The question is at what biaxial strain in the (010) plane the density of Al2GaInO6 (Cm) equals 4.92 g/cm³, give or take 0.02 g/cm³. Each run is a PBEsol calculation in VASP. The available settings are -3, -1.5, 0, +1.5 and +3 %, and no others.

The search begins at −1.5 %, with a result of 5.24 g/cm³. So far the result is too high. We know that stretching a crystal usually lowers its density. That points to 0 %, which gives 5.13 g/cm³. The last two runs, joined by a straight line, point to about +2.9 %. So the next run is at +3 %, the nearest setting available, and it gives 4.91 g/cm³. This meets the target, and we stop.